Using PBE in VASP, we calculate the density of 12 crystals that contain selenium one at a time until we find one that reaches 6.8 g/cm³ within 0.2 g/cm³.

To steer the search we use the mean atomic mass, which is already known for every candidate, as shown in the table below.

```
candidate      structure  mean atomic mass (u)
K6ZnSe4           P6_3mc                    56
Ta2SeC             P-6m2                   113
AuSnTeSe             R3m                   131
Cu2ZnSnSe4         I-42m                    78
HgPbSe2             P3m1                   141
PdSe            P4_2/mmc                    93
MoTe2Se9            Cmmm                    88
Ca2Zr2Se5S          Amm2                    69
Sn5Te4Se            C2/m                   118
RbK3SeO4             R3m                    38
Zn2CdHgTe2Se2       Cmm2                   107
Hg2Pb2Se3S            Pm                   136
```

Within crystals that contain selenium, earlier results show that a higher density is mostly found together with a higher mean atomic mass, and we let this guide the choice. We start with RbK3SeO4, whose density comes out as 2.7 g/cm³. Since the value is too low, the search turns to a higher mean atomic mass, choosing MoTe2Se9 (88 u). It gives 3.8 g/cm³. As the last result is too low, we pick AuSnTeSe, whose mean atomic mass of 131 u is higher, and find 8.5 g/cm³. If we draw a straight line through the last two results, the target falls at a mean atomic mass of roughly 115 u. The closest remaining candidate is Ta2SeC, at 113 u, which yields 13.0 g/cm³. The rule of thumb fails for Ta2SeC, whose result lies further from the target, and this reminds us that the mean atomic mass is not the only influence. We carry on with the search. Since the result is too high, PdSe comes next. Its mean atomic mass of 93 u is lower. The calculation gives 6.8 g/cm³. This crystal thus meets the target of 6.8 g/cm³ within the tolerance, and the search is complete after five runs.